Which of 13 carbon interstitials has a defect formation energy of 3.42 eV, within 0.20 eV? We calculate the defect formation energy with PBEsol in VASP 6.6.1, one candidate at a time. From earlier calculations, the candidates have the following values of maximum shift of a host atom.

```
candidate    crystal structure                            defect  max. shift of a host atom (Å)
HfC                  rock salt  C interstitial, cell of 33 atoms                           0.33
MgAg                      R-3m  C interstitial, cell of 33 atoms                           0.16
HfN                  rock salt  C interstitial, cell of 33 atoms                           1.40
Hf2S                  P6_3/mmc  C interstitial, cell of 25 atoms                           0.10
TaSi2                   P6_422  C interstitial, cell of 28 atoms                           0.34
CaMg14Mn                  Amm2  C interstitial, cell of 33 atoms                           0.29
Ti2InC                P6_3/mmc  C interstitial, cell of 33 atoms                           0.18
TaAl10Cu                   R-3  C interstitial, cell of 37 atoms                           0.17
RuB2                      Pmmn  C interstitial, cell of 25 atoms                           0.29
HfTi3Be4Si4               P2/m  C interstitial, cell of 25 atoms                           0.39
Nb6C5N                   P-31m  C interstitial, cell of 37 atoms                           0.35
Ti2SiGe                  P-6m2  C interstitial, cell of 37 atoms                           0.13
Hf2NbCN2                  P3m1  C interstitial, cell of 25 atoms                           0.20
```

For carbon interstitials, a larger maximum shift of a host atom has mostly gone together with a higher defect formation energy in earlier results, and this helps us decide which candidate to try.

We begin with the C interstitial in Nb6C5N. Its defect formation energy comes out as 3.67 eV. That is too high. Moving to a smaller maximum shift of a host atom, we take the C interstitial in CaMg14Mn, whose maximum shift of a host atom is 0.29 Å. Its result is 0.51 eV. The value lies below the target. We therefore choose a crystal with a larger maximum shift of a host atom, namely the C interstitial in TaSi2 (0.34 Å), which gives 3.55 eV. This result meets the tolerance, so this crystal is the one we wanted.